Calculations with HSE06@PBE in GPAW 26.7.0 are used to find the thickness of a film with (11-20) faces at which the electron affinity of GaBAs2 (R3m) comes to 3.76 eV, within 0.02 eV. The calculations start from structures that had been relaxed beforehand with PBE. Runs are possible at 3.7, 7.5, 11.2 and 14.9 Å, and not at any setting in between.

At 7.5 Å, the first run yields 4.01 eV. The value is too high, but one run alone does not show the direction. A run at 14.9 Å follows and gives 4.11 eV. The result moved further from the target, so the next setting is 3.7 Å, on the other side. It gives 3.77 eV. This is close enough to the target to fall within the tolerance, and the search finishes with three runs.